Searching crystals of space group C2 for a target formation energy

In this example we had 14 crystals of space group C2 and wanted to find one with a formation energy of -0.5801 eV/atom, within 0.1000 eV/atom. We calculated the formation energy with r2SCAN in the unnamed code, one candidate at a time. The following table shows the mean nearest-neighbour distance for each candidate, taken from earlier calculations.

| candidate | mean nearest-neighbour distance (Å) |
|---|---|
| AgAuPb3 | 2.93 |
| In2Cu2Se3S | 2.40 |
| YTiTa2O8 | 1.95 |
| AgAu2Pt3 | 2.79 |
| GeC3O8 | 1.40 |
| TiSiO4 | 1.69 |
| Sn4Se7S | 2.52 |
| Cu4AgSn | 2.61 |
| Au5Sn | 2.91 |
| Ga2Cu2SeS3 | 2.30 |
| Ga3In2As5 | 2.49 |
| InPSe2S2 | 2.18 |
| YAlSi2O7 | 1.70 |
| In2Ag2SeS3 | 2.51 |

From earlier results we knew that, for crystals of space group C2, the formation energy mostly rose with the mean nearest-neighbour distance. So when we needed a higher formation energy, we looked at candidates with a larger mean nearest-neighbour distance.

We began with Ga2Cu2SeS3 and obtained a formation energy of -0.6879 eV/atom. Too low. We moved to a crystal with a larger mean nearest-neighbour distance and chose In2Cu2Se3S, at 2.40 Å. Its result was -0.5817 eV/atom. Its result fell within the tolerance of the target, and we ended the search after two runs.